The aim here is to find the pressure for which ScNbO4 (P-4m2) has a lattice parameter a of 3.448 Å, within 0.002 Å, using PBEsol calculations in GPAW. Runs are limited to 0, 3, 6 and 9 GPa, and no intermediate settings are available.

A first calculation is made at 0 GPa and gives 3.474 Å. Physically, pressure usually shortens the lattice parameters. As the value so far is too high, the next run was made with 3 GPa, which yields 3.461 Å. Drawing a straight line through the two most recent points gives about 6.0 GPa for the target. The closest setting we can use is 6 GPa, and it yields 3.449 Å. The result is within the tolerance of the target value, so no further runs are needed.